We look for the biaxial strain in the (100) plane that gives HfO2 (P4_2/nmc) a maximum zone-centre phonon frequency without LO shift of 683.16 cm⁻¹, to within 1.00 cm⁻¹, using r2SCAN in the unnamed plane-wave code. The only settings we can calculate are -2.4, -1.2, 0, +1.2 and +2.4 %.

The run at 0 % gives 675.83 cm⁻¹. Below target, direction unknown. Second run at +1.2 %: 674.86 cm⁻¹. After a step the wrong way, we try the other side at -1.2 %, which gives 683.02 cm⁻¹. The value is close enough to 683.16 cm⁻¹, so the search closes after three runs.